# Finding a crystal with a given maximum zone-centre phonon frequency without LO shift among crystals that contain titanium

Take 9 crystals that contain titanium. We look for a maximum zone-centre phonon frequency without LO shift of 374.3 cm⁻¹, with a tolerance of 10.0 cm⁻¹. We calculate one crystal after another with PET-OMat-S in UPET 0.3.1. The table below lists the mean nearest-neighbour distance for each candidate. These values come from earlier calculations.

| candidate | mean nearest-neighbour distance (Å) |
|---|---|
| TiTaRu2 (P2/m) | 2.66 |
| HfTiC (Cmmm) | 2.19 |
| BaHfTi2O6 (P4/mmm) | 2.09 |
| TiTaCuRu (P4mm) | 2.66 |
| TiO2 (I4_1/amd) | 1.95 |
| Ti2Al3Co3 (R3m) | 2.60 |
| TiNbCoRu (P4mm) | 2.63 |
| Zr2Ti2Si5Ge3 (C2) | 2.63 |
| TiCo8W3 (P3m1) | 2.45 |

For crystals that contain titanium, a larger mean nearest-neighbour distance mostly goes with a lower maximum zone-centre phonon frequency without LO shift. That is what earlier results show. So it guides which candidate we pick.

Take TiTaRu2 first. It gives 261.7 cm⁻¹.

Too low. We move to TiCo8W3, whose mean nearest-neighbour distance is smaller at 2.45 Å. That gives 390.5 cm⁻¹.

The value is above the target. Next comes a crystal with a larger mean nearest-neighbour distance: Ti2Al3Co3, at 2.60 Å. Its result is 332.6 cm⁻¹.

Let me write down the range: 2.45 Å to 2.60 Å. That is where the mean nearest-neighbour distance of the crystal we want should fall, given the rule and the results so far. Next to it go the untried candidates. None of them fits inside the range. The search closes after three runs, with TiCo8W3 nearest at 390.5 cm⁻¹.